### Which of the crystals of space group R-3m has the wanted volume per atom

Using EAM in LAMMPS, we calculate the volume per atom of 15 crystals of space group R-3m one by one until one reaches 15.961 Å³, within 0.200 Å³.

The table below lists each candidate with its mean atomic mass, which is known in advance.

```
candidate  mean atomic mass (u)
TiPt                     121.47
Co3Pd                     70.80
Ta7Cu6                   126.76
Ta2W3                    182.68
Fe2Pt3                   139.39
Au3Pt2                   196.21
TaW6Mo                   172.49
Ag4Pt                    125.31
CoPd6Pt                  111.57
Fe2Ni2Pt                  84.83
FeCo                      57.39
Fe4CoNi2                  57.10
Au4Pt                    196.59
Cu4Pt                     89.85
Cu3Pt                     96.43
```

To choose among the candidates, we use what earlier results for crystals of space group R-3m show: a higher mean atomic mass mostly comes with a larger volume per atom. The first candidate is Cu3Pt, with a volume per atom of 12.342 Å³. That is too low, so the next candidate has a higher mean atomic mass: TaW6Mo, with 172.49 u. It gives 16.064 Å³. This is close enough to 15.961 Å³, so this crystal is the answer to the search.